**Which of the crystals of two elements has the wanted minimum direct gap**

Which of 9 crystals of two elements has a minimum direct gap of 4.051 eV, within 0.400 eV? The minimum direct gap is calculated for one candidate at a time with RS-DDH in VASP. HSE06+D3 was used for the preceding structure relaxation.

The mean atomic mass is available for all candidates before the search. The list follows.

```
candidate,mean atomic mass (u)
HgCl2 (Pnma),90
CO2 (Cmce),15
CO2 (Pbcn),15
Sb2Se3 (Pnma),96
GaSe (P-6m2),74
Se2C (Pbcn),57
HgF (I4/mmm),110
Te2C (Pbcn),89
CS2 (Pbcn),25
```

For crystals of two elements, the minimum direct gap mostly falls as the mean atomic mass rises. Earlier results show this. The choice of the next candidate follows it. Sb2Se3 is calculated first. It gives 1.284 eV. Too low. GaSe is chosen next for its lower mean atomic mass of 74 u. The result is 1.880 eV. The value falls short. Moving to a lower mean atomic mass, the next candidate is Se2C (57 u). It gives 4.180 eV. The search ends with this crystal, after three runs. Its result is within the tolerance.